### Finding the biaxial strain in the (10-10) plane that gives SrBi2O6 (P-31m) a wanted maximum zone-centre phonon frequency without LO shift

Using HSE06 in the unnamed plane-wave code, the maximum zone-centre phonon frequency without LO shift of SrBi2O6 (P-31m) is calculated at several values of the biaxial strain in the (10-10) plane until it comes to 591.6 cm⁻¹, within 0.8 cm⁻¹. The available settings are 0, +1.5, +3 and +4.5 %. Runs at other values are not possible.

The first run, at +4.5 %, gives 582.3 cm⁻¹.

First run: extreme setting, value too low. Only the settings on one side remain, so +3 % comes next. Result: 586.5 cm⁻¹.

A straight line through the last two runs reaches the target at about +1.2 %. The nearest available setting is +1.5 %, which gives 591.4 cm⁻¹.

This is within the tolerance, so the search stops here.